Calculations with HSE06@PBE in GPAW 26.7.0 are used to identify, among 10 crystals with the half-Heusler structure, a crystal with a band gap of 4.40 eV, within 0.10 eV. Candidates are taken one at a time. Before these calculations, the structures had been relaxed with PBE.

The following table gives the known mean atomic mass of every candidate.

| candidate | mean atomic mass (u) |
|---|---|
| HgHF | 73.5 |
| LiZnN | 28.8 |
| HfPtSi | 133.9 |
| LiZnP | 34.4 |
| LiZnAs | 49.1 |
| NaLiS | 20.7 |
| CaMgGe | 45.7 |
| NaLiO | 15.3 |
| LiMgAs | 35.4 |
| LiCdP | 50.1 |

Previous results for crystals with the half-Heusler structure show mean atomic mass and band gap varying in opposite directions in most cases, those with a higher mean atomic mass having a smaller band gap. This was used to direct the search. Starting with CaMgGe, the calculated value is 1.13 eV. To raise the result, a candidate with a lower mean atomic mass is selected: NaLiO (15.3 u), giving 4.47 eV. As the result lies within the tolerance, the search ended with this crystal.